The aim is to find, among 10 crystals that contain magnesium, a crystal whose minimum direct gap is 1.2 eV within 0.1 eV. We use r2SCAN in VASP and calculate one candidate at a time. All calculations start from structures relaxed with r2SCAN+rVV10.

The mean atomic mass is already known for every candidate and is listed below.

\begin{tabular}{lr}
\hline
candidate & mean atomic mass (u) \\
\hline
Mg2ZnSn3O6 (Pm) & 47.18 \\
MgPbS2 (P3m1) & 73.91 \\
MgSnS2 (P4/nmm) & 51.78 \\
MgCdPb2O4 (I4mm) & 76.89 \\
MgZrGe2O5 (P3m1) & 37.86 \\
Mg2ZnGe3O6 (Pm) & 35.66 \\
Mg3GeO4 (Cm) & 26.19 \\
MgSnO2 (P4/nmm) & 43.75 \\
MgCd2Sn3O6 (P4mm) & 58.44 \\
MgSnSe2 (P4/nmm) & 75.24 \\
\hline
\end{tabular}

Earlier work on crystals that contain magnesium shows that their minimum direct gaps mostly fall as their mean atomic masses grow, so the mean atomic mass of a candidate is a fair guide to its minimum direct gap.

The first candidate is Mg2ZnSn3O6, and its minimum direct gap comes out as 1.6 eV.

Since the value is too high, we move to MgCd2Sn3O6, which has a higher mean atomic mass (58.44 u). The result is 0.8 eV.

A straight line through the last two results puts the target at a mean atomic mass of about 52.81 u. Of the crystals left, MgSnS2 comes nearest, at 51.78 u, and gives 1.2 eV.

The search ends here, since this crystal is the one sought.